### Finding the share of La replaced by Bi that gives LaInO3 (Pnma) a chosen formation energy

The goal is the share of La replaced by Bi at which LaInO3 (Pnma) has a formation energy of -1.936 eV/atom, to within 0.060 eV/atom. Each run uses SevenNet-0 in SevenNet 0.13.0. Calculations can be done for 0, 25, 50, 75 and 100 % and for no other setting.

Start at 0 %. This gives -2.551 eV/atom. The value from the first run is too low. That run used an extreme setting, so every remaining setting lies on one side. We try 25 % next and get -2.260 eV/atom. Assuming a straight line through the last two runs, the target falls at about 53 %. The nearest setting, 50 %, gives -1.972 eV/atom. This is within the tolerance. The search ends.